## Finding the biaxial strain in the (11-20) plane that gives GeSn (wurtzite) a chosen mean nearest-neighbour distance

We ask at which biaxial strain in the (11-20) plane the mean nearest-neighbour distance of GeSn (wurtzite) reaches 2.6862 Å within 0.0020 Å, and answer this with PBE calculations in GPAW. We compute this quantity only at -1.2, 0, +1.2 and +2.4 %.

Starting at +1.2 %, we obtain a value of 2.6927 Å. The value so far is too high. Since stretching a crystal usually moves its atoms apart, the next run uses -1.2 %, which gives 2.6623 Å.

With the target between the values at -1.2 % and +1.2 %, the next run goes to 0 %. It yields 2.6821 Å. No setting meets the tolerance. The target of 2.6862 Å lies between the results for the neighbouring settings 0 % and +1.2 %, but neither falls close enough. The closest is 0 %, with 2.6821 Å, and a straight line between the two results reaches the target at about +0.5 %.